Reaching a set in-plane stress in Li2CN2 (I4/mmm) by varying the biaxial strain in the (001) plane

Goal: find the biaxial strain in the (001) plane at which Li2CN2 (I4/mmm) has an in-plane stress of 2.0 GPa (±0.2 GPa). All runs used PET-MAD-S 1.6 in UPET 0.3.1. Runs are only available at -3, -1.5, +1.5 and +3 %.

At -3 % the result is -2.2 GPa. The value is too low, and since more stretching needs more tensile stress, the next run uses +1.5 %. It gives 1.0 GPa. Drawing a straight line through the last two results gives about +2.9 %. At +3 %, the closest setting, the result is 1.9 GPa. This is within the tolerance, and the search is done.